## The Fermi velocity we want: a search through crystals of space group P4/mmm

The question is which of 8 crystals of space group P4/mmm has a Fermi velocity of 4.182 ×10⁵ m/s, within 0.300 ×10⁵ m/s. I calculate the Fermi velocity with PBE+D3 in CP2K, one candidate at a time. We already have the mean nearest-neighbour distance for every candidate from earlier calculations. They are:

| candidate | mean nearest-neighbour distance (Å) |
|---|---|
| MgCuPBr | 2.61 |
| MgCuPI | 2.74 |
| PbBi | 3.50 |
| GaAlAs2 | 2.65 |
| GaAlP2 | 2.54 |
| InAs | 2.87 |
| GaAlSb2 | 2.87 |
| MgCuPCl | 2.47 |

Earlier results for crystals of space group P4/mmm show that those with a larger mean nearest-neighbour distance mostly have a higher Fermi velocity, and I use that to guide the choice.

The first candidate is GaAlAs2, with a Fermi velocity of 6.947 ×10⁵ m/s. Too high, so I move to a smaller mean nearest-neighbour distance. MgCuPCl has 2.47 Å and comes out at 3.923 ×10⁵ m/s. So the answer is MgCuPCl, with 3.923 ×10⁵ m/s.